Searching crystals that contain oxygen for a target Debye temperature

We searched 14 crystals that contain oxygen for one with a Debye temperature of 692.90 K, within 20.00 K. Each candidate was calculated in turn with PBEsol in VASP 6.6.1. Earlier calculations provide the volume per atom for all candidates. The table lists them.

| candidate | volume per atom (Å³) |
|---|---|
| TiSiO4 (Cmmm) | 9.115 |
| Cd2SeO (P-4m2) | 21.111 |
| SrO (P6_3/mmc) | 19.991 |
| Al2Ag2SO3 (C2) | 14.279 |
| Na2LiRh3O6 (C2/m) | 10.310 |
| ScAlGa2O6 (R-3) | 10.267 |
| MgGa4CdO8 (F-43m) | 11.009 |
| CaSb2O6 (P-31m) | 13.429 |
| BaHf2PbO6 (Pmm2) | 14.203 |
| Mg4ZnO5 (Immm) | 9.415 |
| SnO2 (Pa-3) | 11.168 |
| CaMo2PbO8 (I-4) | 13.775 |
| WMoO6 (P4/mmm) | 13.712 |
| ZrSiO4 (F-43m) | 23.411 |

For crystals that contain oxygen, earlier results show that the Debye temperature is mostly lower where the volume per atom is larger. The search made use of this.

1. For Cd2SeO, the first candidate, the Debye temperature is 179.74 K.
2. The value is too low. The next candidate, Na2LiRh3O6, has a smaller volume per atom of 10.310 Å³ and gives 496.69 K.
3. The result falls short of the target. TiSiO4, with its smaller volume per atom of 9.115 Å³, gives 939.61 K.
4. A straight line through the last two results points to a volume per atom near 9.781 Å³. The nearest candidate left is Mg4ZnO5 (9.415 Å³), and it gives 799.55 K.
5. The result exceeds the target. ScAlGa2O6, with its larger volume per atom of 10.267 Å³, gives 683.50 K.

Its value matches 692.90 K within the tolerance, so this crystal is the one we looked for.